**Finding the biaxial strain in the (001) plane that gives Ni3Ag3Sn2 (P4mm) a chosen density**

The biaxial strain in the (001) plane is varied for Ni3Ag3Sn2 (P4mm). The aim is a density of 10.075 g/cm³, with a tolerance of 0.006 g/cm³. VASP 6.6.1 computes each run with PBEsol. The search is limited to the settings -3.6, -2.4, -1.2 and 0 %.

At 0 %, the first run yields 10.047 g/cm³. The value so far is too low. We know that stretching a crystal usually lowers its density. The next setting is therefore -2.4 %. It gives 10.120 g/cm³.

Draw a straight line through the last two points. It meets the target near -0.9 %. At -1.2 %, the closest setting, we get 10.077 g/cm³. That lies within the tolerance. The search took three runs.

Below is the complete list of runs, in the order in which they were done.

| strain (%) | density (g/cm³) |
|---|---|
| 0 | 10.047 |
| -2.4 | 10.120 |
| -1.2 | 10.077 |